# Finding the pressure that gives Ba2Hf2Te3Se3 (P-6m2) the wanted lattice parameter c

We want the pressure at which Ba2Hf2Te3Se3 (P-6m2) has a lattice parameter c of 6.391 Å, within 0.010 Å. The calculations for this are done with PBE in CP2K 2026.2. We can only run the calculations at the following settings: 0, 1, 2, 3 and 4 GPa. Values in between are not available.

At 0 GPa, the first calculation gives 6.562 Å. The value so far is too high. Since pressure usually shortens the lattice parameters, the next run uses 1 GPa, and it gives 6.499 Å. A straight line through the last two runs reaches the target at about 2.7 GPa. The nearest setting available is 3 GPa, and it gives 6.394 Å. We have hit the target of 6.391 Å closely enough, so no more runs are needed. In total the search took three runs.